At which strain along [001] under uniaxial stress does the density of Bi3Sb (Pm) reach 8.938 g/cm³, within 0.006 g/cm³? This is answered here by calculations with PBE+D3 in VASP. For reference, the available settings are 0, +0.75, +1.5 and +2.25 %, and no others.

At 0 %, the first calculation yields 8.983 g/cm³.

So far the result is too high, and stretching a crystal usually lowers its density. The search therefore continues with +0.75 %, and the value becomes 8.940 g/cm³.

That is close enough to the target of 8.938 g/cm³, and the search stops here.